**Finding the biaxial strain in the (001) plane at which ZrTiGe (Cmcm) reaches a target mean nearest-neighbour distance**

At which biaxial strain in the (001) plane does the mean nearest-neighbour distance of ZrTiGe (Cmcm) reach 2.642 Å, within 0.004 Å? Runs with PBEsol in SIESTA 5.4.2 answer this. Runs are restricted to -2.4, -1.2, 0, +1.2 and +2.4 %, and the search is confined to these settings.

At −2.4 %, the first calculation gives 2.622 Å. It is known that stretching a crystal usually moves its atoms apart. Because the current value is too low, the next run used −1.2 % and obtained 2.642 Å. That result is within the tolerance, and the search stops after two runs.